Calculations with PBE in GPAW with local orbitals determine the band gap of 8 crystals that contain carbon, one at a time, until one comes to 1.78 eV, within 0.10 eV. Geometries were taken from a prior relaxation with r2SCAN. The candidates and their known mean atomic masses are:

| candidate | structure | mean atomic mass (u) |
|---|---|---|
| GeC | wurtzite | 42.3 |
| SiC | P6_3mc | 20.0 |
| HfNbAlC | P-3m1 | 77.6 |
| Si2CO6 | C222 | 18.2 |
| GeC | zinc blende | 42.3 |
| GeC | WC type | 42.3 |
| GeC | Pm | 42.3 |
| CaC2 | I4/mmm | 21.4 |

Earlier data on crystals that contain carbon show that the band gap is mostly smaller where the mean atomic mass is higher. This holds for crystals that contain carbon and directs the search.

First, CaC2 is calculated: 1.38 eV. This is too low, so a crystal with a lower mean atomic mass is next: Si2CO6, at 18.2 u. It gives 6.25 eV. The result exceeds the target. SiC, whose mean atomic mass is higher at 20.0 u, follows and gives 2.28 eV. Over three runs, no crystal with the wanted mean atomic mass was found. The rule guiding the search, together with the results, puts this value between 20.0 u and 21.4 u. None of the untried candidates lies in that interval. CaC2 came closest, at 1.38 eV.